The Young's modulus of 13 crystals that contain tin is not yet known. One with 60.89 GPa, within 5.00 GPa, is wanted. They are calculated one at a time with MACE-MPA-0 in MACE. Earlier calculations provide the mean nearest-neighbour distance of every candidate. The table shows them.

| candidate | mean nearest-neighbour distance (Å) |
|---|---|
| SrHf2SnO6 (Pmm2) | 2.123 |
| Hf2CoAuSn2 (R3m) | 2.622 |
| Cu2GeSnO6 (R3) | 1.976 |
| SrNb2SnO6 (P4/mmm) | 2.208 |
| Mg4SiSnO8 (C2/m) | 1.919 |
| MoSn2 (P6_222) | 2.881 |
| Zn3Ni3Sn2 (Pmm2) | 2.562 |
| Si3Ge5Sn2 (C2) | 2.462 |
| Pd5PtSn8 (P2/m) | 2.752 |
| CuAu3Sn4 (P-3m1) | 2.766 |
| TaSi8SnC10 (Pm) | 1.923 |
| Sn3Te2S (I4/mmm) | 2.999 |
| MnPtSn (P4_2/mmc) | 2.720 |

Among crystals that contain tin, those with a larger mean nearest-neighbour distance mostly have a lower Young's modulus. Earlier results show this. The search uses it. The search starts with SrHf2SnO6. The result is 169.08 GPa. That is too high. The next candidate has a larger mean nearest-neighbour distance. It is CuAu3Sn4, at 2.766 Å, and it gives 46.86 GPa. A straight line through the last two results puts the target at a mean nearest-neighbour distance of about 2.692 Å. Of the candidates left, MnPtSn is closest, at 2.720 Å. It gives 88.37 GPa. This is above the target. A candidate with a larger mean nearest-neighbour distance is needed, and Pd5PtSn8 (2.752 Å) is chosen. It gives 63.30 GPa. This is the crystal sought. The search took four runs.